We search 11 crystals that contain niobium for one with a density of states near the Fermi level of 0.85 states/eV per atom within 0.04 states/eV per atom, calculating the density of states near the Fermi level with PBEsol in GPAW for one candidate at a time. For each candidate, the mean nearest-neighbour distance is known from earlier calculations and appears in the table below.

```
candidate           mean nearest-neighbour distance (Å)
Nb3Co3Si2Ge (P-6)                                2.4346
YNb (Cm)                                         2.8744
TaNb2WC4 (Pmm2)                                  2.2246
Nb2W2CN (P4mm)                                   2.1536
Hf3Nb2 (P3m1)                                    3.0193
Sr2NbAsTe6 (P-3m1)                               2.9758
NbVCN (R3m)                                      2.1014
NbFeCo3Cu3 (P-4m2)                               2.5039
ZrNb3Al2C2 (P3m1)                                2.3556
NbRe2 (CdI2 type)                                2.6983
NbMoN2 (P-6m2)                                   2.1625
```

Among crystals that contain niobium, a larger mean nearest-neighbour distance mostly goes with a higher density of states near the Fermi level in earlier results. We use this trend to choose the next candidate.

For TaNb2WC4, the first candidate, we obtain a density of states near the Fermi level of 0.63 states/eV per atom. The value falls short of the target, and we choose NbFeCo3Cu3, whose mean nearest-neighbour distance is larger at 2.5039 Å. It gives 0.60 states/eV per atom. Here NbFeCo3Cu3 breaks the expected trend, ending further from the target, and mean nearest-neighbour distance therefore cannot decide alone. The search continues. Being below the target, this points to a crystal with a larger mean nearest-neighbour distance, and NbRe2, at 2.6983 Å, yields 0.82 states/eV per atom. This crystal is the one sought, and the search ends.